Here the goal is a mean nearest-neighbour distance of 2.73 Å for NaSc3HgSb4 (P-43m), to within 0.01 Å, by adjusting the share of Sb replaced by As. I did the calculations with PET-OMat-S in UPET. Keep in mind that I can only compute at 0, 25, 50, 75 and 100 %.

At 100 % the first calculation gives 2.71 Å.

A run at one limit of the range gave a value that is too low. The search can only move inward from there. Next comes 75 %, with a result of 2.73 Å. That falls inside the tolerance, and the search took two runs in total.